## Setting the mean nearest-neighbour distance of NbMo3N4 (P2/m) through the strain along [001] under uniaxial stress

To find the strain along [001] under uniaxial stress for which the mean nearest-neighbour distance of NbMo3N4 (P2/m) is 2.1757 Å (within 0.0004 Å), I ran a series of r2SCAN calculations in VASP. Only -1.5, -1, -0.5 and 0 % can be used as settings.

The first run, at 0 %, gives 2.1812 Å.

I found the value to be too high. As stretching a crystal usually moves its atoms apart, the next setting to try was −0.5 %, and it gave 2.1784 Å.

Drawing a straight line through the two most recent results puts the target at roughly −0.98 %. The nearest setting I can use is −1 %. It gives 2.1757 Å.

This run, at −1 % with 2.1757 Å, satisfies the target, and I stopped the search after three runs.